The question for Si3Sn (P3m1) is this: at which pressure does its mean nearest-neighbour distance come to 2.405 Å, within 0.002 Å? Calculations with PET-OMat-S in UPET will tell us. The only settings at which we can run the calculation are 0, 1, 2 and 3 GPa.

At 0 GPa, the first calculation gives a value of 2.436 Å.

So far the result is too high. Physics tells us that pressure usually brings the atoms closer together, and following that hint we move to 2 GPa, where the value comes out at 2.414 Å.

If we draw a straight line through the last two results, it meets the target at roughly 2.8 GPa. We therefore run at 3 GPa, the closest setting available, and obtain 2.405 Å.

This meets the target of 2.405 Å within the tolerance, which brings the search to an end.